A numerical search through crystals that contain gallium for a wanted volume per atom

Aim: a crystal among 8 crystals that contain gallium with a volume per atom of 31.954 Å³, within 0.400 Å³. Method: PBE+D3 in SIESTA, one candidate at a time. I use the known mean atomic mass of each candidate, given in this table:

| candidate | structure | mean atomic mass (u) |
|---|---|---|
| Ga3In2Sb5 | C2 | 105 |
| AlGaIn2N4 | Pm | 48 |
| GaSe | P-6m2 | 74 |
| Ga3AlAs4 | P3m1 | 67 |
| Ga2AsP | P-4m2 | 61 |
| GaTe | P6_3mc | 99 |
| AlGaIn2As4 | Cm | 78 |
| GaInP2 | P-4m2 | 62 |

In earlier results for crystals that contain gallium, the ones with a higher mean atomic mass have mostly shown a larger volume per atom. This guides which candidate I try next.

I begin with GaSe and obtain a volume per atom of 25.471 Å³. The last value is too low. I continue with GaTe, whose mean atomic mass of 99 u is higher, and get 31.681 Å³. This crystal is the one I was looking for, so the search ends here.